Finding the strain along [0001] under uniaxial stress that gives WSiC2 (R3m) a chosen volume per atom

Question: at which strain along [0001] under uniaxial stress does the volume per atom of WSiC2 (R3m) reach 11.718 Å³, within 0.008 Å³? Calculations with PBEsol in CP2K answer it. The accessible settings are limited to 0, +0.75, +1.5 and +2.25 %.

Starting at 0 %, the result is 11.559 Å³. So far the value is too low, and stretching a crystal usually gives it more volume. Hence the next run uses +1.5 %. Result: 11.662 Å³. The last two runs give a linear estimate of about +2.32 %. At +2.25 %, the nearest available setting, the result is 11.715 Å³. This lies within the tolerance of the target, so no further run is needed. Total: three runs.